Which of these 11 crystals that contain aluminium has a density of 4.23 g/cm³, give or take 0.10 g/cm³? We work through them one by one with RPBE runs in Quantum ESPRESSO.

Here is the mean atomic mass for every candidate, known before the search:

| candidate | structure | mean atomic mass (u) |
|---|---|---|
| Al3RhRu2 | P-3m1 | 64.3 |
| Al4PN3 | P-43m | 22.6 |
| AlSb | zinc blende | 74.4 |
| AlRu | CsCl type | 64.0 |
| AlCuRu | half-Heusler | 63.9 |
| TiNbAl5Co | P4/mmm | 41.8 |
| AlIn3N4 | P3m1 | 53.4 |
| Al3Ni2Rh | P-3m1 | 50.2 |
| Al2InBN4 | P-42m | 29.5 |
| ZnAl2O4 | spinel | 26.2 |
| Al2SeO2 | I4/mmm | 33.0 |

The choice is guided by earlier results for crystals that contain aluminium, where a higher mean atomic mass mostly came with a higher density.

The first run is AlCuRu, giving 6.83 g/cm³. Too high, so we chose Al2SeO2, with a lower mean atomic mass of 33.0 u. It gives 4.24 g/cm³. So this crystal is the one the search was after. Done after two runs.